# The biaxial strain in the (001) plane at which GaP (zinc blende) reaches a given density

Search for the biaxial strain in the (001) plane that brings the density of GaP (zinc blende) to 4.057 g/cm³, within 0.005 g/cm³. The values are calculated with PBE in VASP. Only the following settings are available: -1, -0.5, 0, +0.5 and +1 %.

First run: 0 %, giving 4.012 g/cm³. Because stretching a crystal usually lowers its density and the current value is too low, the next setting to try is -0.5 %. This yields 4.035 g/cm³. The last two runs define a straight line. It hits the target near -0.98 %. The run at -1 %, the nearest setting, gives 4.060 g/cm³. That meets the tolerance, and the search stops after three runs.